### Finding a crystal with a given maximum zone-centre phonon frequency without LO shift among crystals that contain zinc

Aim: among 15 crystals that contain zinc, find one with a maximum zone-centre phonon frequency without LO shift of 742.78 cm⁻¹, within 20.00 cm⁻¹. Candidates are calculated one by one with PET-OMAD-S+D3(BJ) in UPET. Candidates and their bulk modulus from prior calculations:

<table>
<tr><th>candidate</th><th>structure</th><th>bulk modulus (GPa)</th></tr>
<tr><td>ZnSiN2</td><td>P3m1</td><td>191.17</td></tr>
<tr><td>Zn3Bi2S2Cl8</td><td>C2/m</td><td>39.25</td></tr>
<tr><td>ZnGeSb2</td><td>I-42d</td><td>55.06</td></tr>
<tr><td>Zn2BrN</td><td>P3m1</td><td>58.11</td></tr>
<tr><td>Zn3Te2S</td><td>P3m1</td><td>60.22</td></tr>
<tr><td>ZnHgS2</td><td>P3m1</td><td>69.91</td></tr>
<tr><td>MgZnHgS3</td><td>P3m1</td><td>66.66</td></tr>
<tr><td>Zn5TeSeS3</td><td>Imm2</td><td>72.56</td></tr>
<tr><td>ZnCdTe2</td><td>P3m1</td><td>48.78</td></tr>
<tr><td>Zn6TeSe3S2</td><td>P3m1</td><td>68.17</td></tr>
<tr><td>Zn3Te2Se</td><td>P3m1</td><td>58.08</td></tr>
<tr><td>MgZnCd2S4</td><td>Cm</td><td>66.22</td></tr>
<tr><td>Zn2SiGeAs4</td><td>I-4</td><td>74.07</td></tr>
<tr><td>Zn2SiGeP4</td><td>I-4</td><td>91.22</td></tr>
<tr><td>Mg2ZnCdS4</td><td>P3m1</td><td>64.75</td></tr>
</table>

Among crystals that contain zinc, those with a higher bulk modulus have mostly had a higher maximum zone-centre phonon frequency without LO shift in earlier results. The choice follows this trend.

Starting with MgZnCd2S4, the maximum zone-centre phonon frequency without LO shift comes out as 362.86 cm⁻¹. A higher bulk modulus should raise the result. Candidate ZnSiN2 (P3m1) (191.17 GPa) gives 1017.01 cm⁻¹. A lower bulk modulus should lower the result. Candidate Zn2SiGeP4 (91.22 GPa) gives 480.33 cm⁻¹. End of search, three runs in total. By the results and the rule used to choose candidates, the bulk modulus sought lies between 91.22 GPa and 191.17 GPa. No untried candidate has a bulk modulus in this window. Closest: Zn2SiGeP4, with 480.33 cm⁻¹.